Which of the crystals of space group Fddd has the density we want?

Using PBEsol in VASP, I calculate the density of 13 crystals of space group Fddd one by one until one comes to 2.93 g/cm³, within 0.30 g/cm³. Below is the mean atomic mass of all candidates, known before the search.

```json
[
  {"candidate": "K2VAgS4", "mean atomic mass (u)": 46},
  {"candidate": "LiH2N", "mean atomic mass (u)": 6},
  {"candidate": "Rb2LiVS4", "mean atomic mass (u)": 45},
  {"candidate": "InOF", "mean atomic mass (u)": 50},
  {"candidate": "K2VAgTe4", "mean atomic mass (u)": 93},
  {"candidate": "NbSi2", "mean atomic mass (u)": 50},
  {"candidate": "K2VAgSe4", "mean atomic mass (u)": 69},
  {"candidate": "TiSi2", "mean atomic mass (u)": 35},
  {"candidate": "Cd2Co", "mean atomic mass (u)": 95},
  {"candidate": "In2Ru", "mean atomic mass (u)": 110},
  {"candidate": "Na2Pd3Se4", "mean atomic mass (u)": 76},
  {"candidate": "Ga2Ru", "mean atomic mass (u)": 80},
  {"candidate": "Rb2Pd3Te4", "mean atomic mass (u)": 111}
]
```

To pick candidates, I rely on what earlier results show for crystals of space group Fddd: those with a higher mean atomic mass mostly have a higher density.

I start with In2Ru. The calculation gives 10.18 g/cm³.

Since the value is too high, I move to Rb2LiVS4, whose mean atomic mass is lower at 45 u. The result is 2.74 g/cm³.

It matches the target of 2.93 g/cm³ within the tolerance, so this is the crystal I was looking for.